We searched 11 crystals of space group P-4m2 for an electronic permittivity of 5.0 within 0.2, running PBEsol in the unnamed code on one candidate at a time. The band gap of each candidate was known from earlier calculations:

| candidate | band gap (eV) |
|---|---|
| ZrTiCo2P2 | 1.16 |
| Al3AsP2 | 1.20 |
| MgZnTe2 | 1.53 |
| Al7GaAs8 | 1.33 |
| Ba2CdSe2F2 | 1.89 |
| ZrHfO4 | 4.22 |
| LiAl3As2Se2 | 1.76 |
| MgZnSe2 | 1.76 |
| MgCdTe2 | 1.43 |
| Sc3AgAs2Se2 | 1.01 |
| Sr2CdSe2F2 | 1.90 |

We relied on a trend seen earlier for crystals of space group P-4m2, where those with a larger band gap mostly had a lower electronic permittivity. The search began with MgCdTe2, at 7.0. Since the result was too high, we chose Sr2CdSe2F2, with a larger band gap of 1.90 eV. It gave 5.0. With this result the crystal was identified, and the search was complete.